We want the mean nearest-neighbour distance of Al3CuP2Se2 (P-4m2) to be 2.3836 Å, give or take 0.0009 Å. The setting we change is the biaxial strain in the (001) plane. Each run is a PBEsol calculation in the unnamed plane-wave code. Pick from -1, 0, +1 and +2 %. Those are the only settings we can run.

First run: at 0 %, we get 2.3711 Å.
The last value was too low. Since stretching a crystal usually moves its atoms apart, the right move is toward +1 %. The result there is 2.3773 Å.
Using a straight line through the last two runs, we expect the target near +2.0 %. The closest setting is +2 %, and it gives 2.3836 Å.
That falls within the tolerance. We are done after three runs.